## Which of the crystals of three elements has the wanted maximum zone-centre phonon frequency without LO shift

One candidate at a time, PBE calculations in VASP 6.6.1 give the maximum zone-centre phonon frequency without LO shift of 15 crystals of three elements, until one reaches 210.70 cm⁻¹ within 20.00 cm⁻¹. The table lists the volume per atom of every candidate, taken from earlier calculations.

```
candidate     structure  volume per atom (Å³)
Ni4BiAs3           Pmm2                15.942
Ti3AuC            Pm-3m                14.619
Ti4Si3Ge           P2/m                15.077
In2TlP3           I-4m2                27.146
Ti3GeO8           P-4m2                11.577
TiGeO4           I4_1md                10.250
CaTiO3              R3m                11.932
ScIn3O6           P-3m1                13.649
Al4As3P           I-42m                22.834
ScTlTe2            R-3m                32.166
ZrRuSi2          P4/mmm                15.289
AlInAu     half-Heusler                21.510
In3Ni2Au           Cmmm                19.391
Y2Zr2O7           Fd-3m                13.339
LiBiO3             R-3c                12.430
```

For crystals of three elements, previous calculations show a trend: as the volume per atom rises, the maximum zone-centre phonon frequency without LO shift mostly falls. A larger volume per atom therefore suggests a lower maximum zone-centre phonon frequency without LO shift.

The first candidate is In2TlP3, with a maximum zone-centre phonon frequency without LO shift of 300.82 cm⁻¹.

The last value is too high. A larger volume per atom points to ScTlTe2, at 32.166 Å³, which gives 220.80 cm⁻¹.

Its value matches the target of 210.70 cm⁻¹ within the tolerance, so this is the crystal the search looked for.